The question is at which share of Se replaced by P the density of states near the Fermi level of Ti2TaSe6 (sheet) reaches 0.364 states/eV per atom, within 0.006 states/eV per atom. I answer it with PBEsol calculations in the unnamed code. I can run the calculations at 0, 5.56, 8.33 and 16.67 % and at no other settings.

Starting at 5.56 %, I get a value of 0.383 states/eV per atom. The value lies above the target. To find the direction, I add a run at 16.67 %, which gives 0.313 states/eV per atom. The linear estimate from the last two runs puts the target at about 8.6 %. At 8.33 %, the closest setting I can use, the value is 0.364 states/eV per atom. It falls within the tolerance, which ends the search after three runs.